What we want is the biaxial strain in the (001) plane at which Al2In3P5 (I-4m2) has a volume per atom of 24.39 Å³, give or take 0.03 Å³. To find it, we run GFN1-xTB calculations in tblite. Here the choice is fixed in advance: a run is possible at -2, -1, 0, +1 and +2 % and at no other setting.

At −1 %, the first calculation comes out at 24.20 Å³. We are too low at this point. The physics helps here: stretching a crystal usually gives it more volume. So we move to 0 %, and that gives 24.38 Å³. Close enough to 24.39 Å³, and the search ends after two runs.